The aim here is to find at which share of Ga replaced by Al the density of Ga4InSb5 (Cm) comes to 5.71 g/cm³, within 0.05 g/cm³. I answer this with LDA calculations in CP2K. Calculations can be carried out only at the following settings: 0, 25, 62.5, 75 and 100 %.

I began at 62.5 % and obtained 5.09 g/cm³. The result is too low, but one point cannot show the direction of change, so I added a run at 0 %. This gave 5.73 g/cm³. This is close enough to 5.71 g/cm³ to fall within the tolerance, so no further runs were needed. Interpolating between the runs, exactly 5.71 g/cm³ would be reached at about 2.0 %.